To determine the biaxial strain in the (0001) plane at which GeBiSbS4 (R3m) attains a volume per atom of 23.57 Å³, within 0.03 Å³, a series of rev-vdW-DF2 calculations was carried out in VASP. Calculations are available only at -1, 0, +1 and +2 %, so the search is confined to these settings.

The value obtained at 0 %, the starting point, is 23.81 Å³. It is known that stretching a crystal usually gives it more volume. As the result so far was too high, the search continued with -1 %, yielding 23.58 Å³. This lies within the tolerance, and the search ended there.